This record covers a search among 12 crystals of space group R3m for a density of 5.258 g/cm³ within 0.100 g/cm³. The density of each candidate was calculated individually, using RPBE in GPAW.

The mean atomic mass was known for each candidate in advance:

```
candidate,mean atomic mass (u)
CdHgTeSe,129.89
Cd2TeSe,107.85
K2ZrAlBO6,27.56
Si6SnPb,61.80
MgHgTeSe,107.87
ZrAlAg2BO6,40.07
Al2AsP,39.96
Ga2AsP,61.34
Si2GeSn,61.88
ZnHgTeSe,118.14
Si6GeSn,44.98
SrHfO3,62.82
```

Among crystals of space group R3m, earlier data showed mean atomic mass and density mostly rising together: a higher mean atomic mass usually meant a higher density. Candidates were picked accordingly.

1. A first calculation for Si6SnPb returned 4.126 g/cm³.
2. With the result too low, the search moved to a higher mean atomic mass: Cd2TeSe (107.85 u), which gave 5.255 g/cm³.

This crystal satisfied the criterion, and the search was closed.